The question is which of 15 crystals that contain zinc has a band gap of 1.2 eV, within 0.1 eV. The band gap is calculated with PBE in GPAW, one candidate at a time. Before these calculations, the structures were relaxed with PBEsol, a different method. Each candidate's mean atomic mass is known beforehand and listed here.

| candidate | mean atomic mass (u) |
|---|---|
| CaZnTeSe (R3m) | 78.01 |
| Mn2Zn4FePt (Pmmm) | 77.79 |
| Mg6ZnCdO8 (P4/mmm) | 28.23 |
| MgZnPbS3 (P3m1) | 65.51 |
| MgZnO2 (I4_1/amd) | 30.42 |
| ZnCdMo2O8 (P2) | 41.47 |
| Zn2AsI (P3m1) | 83.15 |
| MgZnGe2O6 (Cm) | 33.09 |
| MgZn3Ge4Te12 (Pm) | 102.11 |
| MgZnSi2O6 (R3) | 24.18 |
| Mg5ZnO6 (P-3m1) | 23.57 |
| Zn6WTeN8 (Pm) | 50.99 |
| ZnPb3Se4 (P3m1) | 125.36 |
| MgZn3Te4 (I-42m) | 91.36 |
| SrTiZn6Ge3 (P-6) | 67.79 |

Among crystals that contain zinc, a higher mean atomic mass has mostly gone with a smaller band gap in earlier results. That guided the choice here.

1. The search begins with Mg5ZnO6, whose band gap is 3.5 eV.
2. Too high. I moved to a higher mean atomic mass with CaZnTeSe (78.01 u), which gives 0.7 eV.
3. A linear estimate through the last two results puts the mean atomic mass at about 68.29 u. The nearest remaining crystal, SrTiZn6Ge3 at 67.79 u, gives 0.0 eV.
4. Against the rule of thumb, SrTiZn6Ge3 moved the value away from the target. The mean atomic mass evidently does not decide alone. I continued from there. Since the value is too low, the next choice is ZnCdMo2O8, whose mean atomic mass is lower at 41.47 u. The result is 2.2 eV.
5. The linear estimate from the last two results is a mean atomic mass of about 53.43 u. The closest remaining candidate is Zn6WTeN8, at 50.99 u, giving 1.2 eV.

This crystal is the one being sought, so the search ends after five runs.